## ZrSiGe2O8 (Cmmm): adjusting the biaxial strain in the (001) plane to reach a given minimum direct gap

In this exercise we ask at which biaxial strain in the (001) plane the minimum direct gap of ZrSiGe2O8 (Cmmm) reaches 1.55 eV, within 0.01 eV. We answer the question with revPBE calculations in SIESTA 5.4.2. The calculations in this exercise can only be run at the following settings: -1.6, -0.8, 0, +0.8 and +1.6 %.

We begin with a run at 0 %, which gives 1.52 eV.

This is too low, and from a single run we cannot tell which way to go, so we make a second run at −1.6 %. It gives 1.59 eV.

A linear estimate from the last two runs puts the target at roughly −0.69 %. The nearest setting available is −0.8 %, which gives 1.55 eV.

This meets the target of 1.55 eV within the tolerance, and the search is complete.

Taken together, the calculations above make up the following list of runs, given in chronological order.

| strain (%) | minimum direct gap (eV) |
|---|---|
| 0 | 1.52 |
| −1.6 | 1.59 |
| −0.8 | 1.55 |